# Selection among crystals that contain cadmium by transverse speed of sound

This section searches 12 crystals that contain cadmium for a transverse speed of sound of 1.846 km/s within 0.020 km/s, calculating one candidate at a time with PBEsol in the unnamed plane-wave code. The mean nearest-neighbour distance of each candidate is known from earlier calculations and is listed in the following table.

\begin{tabular}{lr}
\hline
candidate & mean nearest-neighbour distance (Å) \\
\hline
Rb4CdAsP (R3m) & 3.0089 \\
MgZnCd2Te3Se (P1) & 2.5913 \\
MgZnCd2O4 (P-4m2) & 2.0332 \\
ZnCdO2 (P3m1) & 2.0270 \\
GaCd2AgSe2S2 (Fmm2) & 2.4123 \\
BeCdHgSe3 (P3m1) & 2.4248 \\
CdO (rock salt) & 2.3451 \\
CdGeAs2 (I-42d) & 2.4914 \\
BaCd2As2 (P-3m1) & 2.8334 \\
Zn2Cd2SeS3 (R3m) & 2.4171 \\
MgZnCd2Te4 (I-4) & 2.6983 \\
Mg2ZnCdTe4 (Pm) & 2.7107 \\
\hline
\end{tabular}

For crystals that contain cadmium, previous calculations indicate that the transverse speed of sound is mostly lower where the mean nearest-neighbour distance is larger. The candidates are selected on this basis. The first candidate is BeCdHgSe3, whose transverse speed of sound comes out as 1.678 km/s. This is too low, so a crystal with a smaller mean nearest-neighbour distance is taken next: CdO, with a mean nearest-neighbour distance of 2.3451 Å. It gives 2.427 km/s. Joining the two most recent results by a straight line indicates a mean nearest-neighbour distance of about 2.4069 Å. Among those left, GaCd2AgSe2S2 (2.4123 Å) lies nearest and gives 1.841 km/s. This is the crystal that was looked for, and the search stops here.